# Matching a required minimum direct gap within crystals that contain magnesium

The question is which of 14 crystals that contain magnesium has a minimum direct gap of 4.0 eV, within 0.2 eV. I calculate the minimum direct gap with HSE06@PBE in GPAW, one candidate at a time. All structures used here had already been relaxed with PBEsol.

The mean atomic mass is already known for every candidate and is listed below.

| candidate | structure | mean atomic mass (u) |
|---|---|---|
| MgAg2SiTe4 | I-4 | 97.32 |
| Mg3As2 | Pn-3m | 44.55 |
| Mg3Te2S | I-4m2 | 60.03 |
| K2MgCl4 | I4/mmm | 34.90 |
| MgHfN2 | I-42d | 57.70 |
| MgAg2SiSe4 | I-4 | 73.00 |
| MgHfO3 | R3c | 50.16 |
| Ca2MgCdI2N2 | Cmm2 | 62.34 |
| Mg2ZnCdO4 | P4/mmm | 36.30 |
| Mg2Zn3HgTe6 | P3m1 | 100.91 |
| Mg2GeSe2O2 | Cm | 44.45 |
| MgZnCd4Te4Se2 | P3m1 | 100.64 |
| Mg2HgSe2S | I-4m2 | 73.20 |
| MgZn4O5 | I-4 | 36.58 |

Earlier results for crystals that contain magnesium show that those with a higher mean atomic mass mostly have a smaller minimum direct gap. This relation guides the choice among the candidates. The first calculation, for Mg2Zn3HgTe6, gives a minimum direct gap of 1.3 eV. Since the result is below the target, I picked a crystal with a lower mean atomic mass: Ca2MgCdI2N2, at 62.34 u. It gives 1.7 eV. The value lies below the target, which points to a lower mean atomic mass. The next candidate is Mg2ZnCdO4, with 36.30 u, and it yields 3.9 eV. That is within tolerance of the target, so this is the crystal the search was for.